## Target minimum direct gap among crystals that contain indium

Using AM05 in Quantum ESPRESSO, we look through 12 crystals that contain indium one by one for a minimum direct gap of 0.8 eV, within 0.1 eV. The geometries used here come from an earlier relaxation with PBE. The following table lists the candidates together with their mean atomic mass, known beforehand.

```
candidate,mean atomic mass (u)
ScIn3O6 (P-3m1),49
Al3In2Sb4As (Imm2),87
In2Si2O7 (C2/m),36
Ga2InN3 (P3m1),49
AlIn2AsP2 (P3m1),66
Al2InAs2P (Imm2),58
ScAlIn2O6 (R3),40
Al3InN4 (P3m1),31
Sc2GaInN4 (Pmm2),41
Y2ScInN4 (I-4m2),49
ScGaIn2O6 (R3),44
Cs2InAuBr6 (I4/mmm),106
```

In earlier work on crystals that contain indium, the minimum direct gap has generally been smaller where the mean atomic mass is higher, so we pick candidates with that in mind.

1. The first candidate is In2Si2O7, and its minimum direct gap comes out as 2.6 eV.
2. Too high, then, so we look for a higher mean atomic mass and pick Al3In2Sb4As (87 u). The result is 0.3 eV.
3. Too low, then, so we look for a lower mean atomic mass and pick AlIn2AsP2 (66 u). The result is 0.7 eV.

That matches the target of 0.8 eV, and the search stops after three runs.